At which biaxial strain in the (001) plane does the volume per atom of Si4GeSnN8 (Pm) reach 12.049 Å³, within 0.040 Å³? PBE calculations in VASP 6.6.1 answer this. No setting other than -1.5, 0, +1.5 and +3 % can be run.

We start at 0 % and obtain 11.929 Å³. The current result is too low. Because stretching a crystal usually gives it more volume, the step goes to +3 %. It gives 12.343 Å³. A straight line through the last two results points to roughly +0.9 %. We take +1.5 %, the nearest setting available, and get 12.141 Å³. The search ends without a match. 0 % and +1.5 % are adjacent settings whose results bracket 12.049 Å³, but neither is within the tolerance. Closest: +1.5 %, giving 12.141 Å³. A straight line between the two reaches the target near +0.8 %.